# Locating a desired value of density among crystals that contain bromine

To find which of 14 crystals that contain bromine reaches a density of 4.6 g/cm³ to within 0.2 g/cm³, candidates were calculated in turn using PBE as implemented in VASP. The mean atomic mass of each candidate is already known and is listed in the following table.

| candidate | structure | mean atomic mass (u) |
|---|---|---|
| TaBr4 | P6/mmm | 100 |
| Si2Br | cubic Laves | 45 |
| HfBr2 | fluorite | 113 |
| Dy3Br | P6/mmm | 142 |
| Zn2Br3 | P4/mbm | 74 |
| RbBr3 | I4/mmm | 81 |
| Mo2Br | cubic Laves | 91 |
| AgBr3 | I4/mmm | 87 |
| SnBrCl3 | C2 | 61 |
| BBr3 | P4/mbm | 63 |
| Cs2SrBr4 | P4/mmm | 96 |
| Lu2MnBr | P-6m2 | 121 |
| K2Br | I4/mmm | 53 |
| CdBr | rock salt | 96 |

In earlier results for crystals that contain bromine, the mean atomic mass and the density mostly rise together, and this relation guided which candidate came next.

Starting with Zn2Br3, the calculation gives a density of 4.0 g/cm³. The result lies below the target, and the search moves to a higher mean atomic mass. For RbBr3 (81 u) the calculation yields 3.4 g/cm³. The value for RbBr3 departs from the expected trend, and the mean atomic mass is therefore not all that counts. As the value is below the target, Cs2SrBr4 is chosen next for its higher mean atomic mass of 96 u, and it gives 3.1 g/cm³. Against the general tendency, Cs2SrBr4 lies further from the target, indicating that other factors besides the mean atomic mass play a part. Since the value falls short of the target, the next candidate is HfBr2, whose mean atomic mass is higher at 113 u. Its result is 7.7 g/cm³. According to a linear estimate, the target corresponds to a mean atomic mass of about 102 u. The candidate closest to this among those left is TaBr4 (100 u), with a result of 4.5 g/cm³. This crystal is therefore the one that was sought, and the search ended there.